The density across crystals of space group Fm-3m that contain oxygen and the search for a chosen value

The aim is to identify, among 15 crystals of space group Fm-3m that contain oxygen, one with a density of 7.35 g/cm³ within 0.09 g/cm³, and to this end the candidates are calculated one at a time with PET-OMat-S in UPET.

The mean atomic mass of each candidate is already known and is listed in the table below.

```
candidate  mean atomic mass (u)
Ba2ZrGeO6                  53.5
Ba2TaInO6                  66.6
Ba2LaNbO6                  60.2
Ba2ScNbO6                  50.9
Ba2YNbO6                   55.2
LaLuAl2O6                  46.4
Sr2CuWO6                   51.9
Ba2HfTiO6                  59.7
Ba2ZnWO6                   62.0
Ba2LaFeO6                  56.5
SrSnBi2O6                  72.0
Sr2MgOsO6                  48.6
Sr2InPO6                   41.7
KBaV2O6                    37.4
Ca6GeSnO2                  46.4
```

Earlier results for crystals of space group Fm-3m that contain oxygen show that those with a higher mean atomic mass mostly have a higher density, and this trend guides the choice of candidates. The search opens with Ca6GeSnO2, for which the density comes to 3.49 g/cm³. With the value too low, the next choice is Ba2TaInO6, which has a higher mean atomic mass of 66.6 u and gives 7.48 g/cm³. From a straight line through the last two results, the target should correspond to a mean atomic mass of roughly 65.9 u, and the nearest remaining candidate, Ba2ZnWO6 with 62.0 u, gives 7.32 g/cm³. With this result, the crystal in question is identified as the one that was sought, after three runs in total.